Searching crystals of space group Cm that contain arsenic for a desired bulk modulus

Our target is a bulk modulus of 52 GPa, within 1 GPa, among 13 crystals of space group Cm that contain arsenic. Candidates are calculated one at a time with PBE in the unnamed plane-wave code. We start from the mean nearest-neighbour distance values of the candidates, which earlier calculations have already provided.

```
candidate,mean nearest-neighbour distance (Å)
K4Na2Al2AsP3,2.81
Al6As5P,2.44
Al5GaSb2As4,2.51
Ga2AsP,2.41
Ca2Mg4AsN3,2.27
Al2AsP,2.41
Al3Ga3Sb2As4,2.51
Ca2Be4As3P,2.41
AlGa2InSb3As,2.63
Al4As2PN,2.17
GaIn2As3,2.57
Al2GaAs2P,2.42
In2AsP,2.61
```

Earlier work on crystals of space group Cm that contain arsenic shows that their mean nearest-neighbour distance and bulk modulus mostly move in opposite directions: a larger mean nearest-neighbour distance tends to mean a lower bulk modulus. This informs our choice.

For Al2AsP, the first candidate, we obtain 75 GPa. The value lies above the target, so we move to AlGa2InSb3As, whose larger mean nearest-neighbour distance of 2.63 Å should help. It gives 45 GPa. A linear estimate from the two latest results points to a mean nearest-neighbour distance around 2.58 Å, and GaIn2As3 (2.57 Å) is the nearest candidate still left. It gives 51 GPa. With 51 GPa, GaIn2As3 lies close enough to 52 GPa, and the search ends after three runs.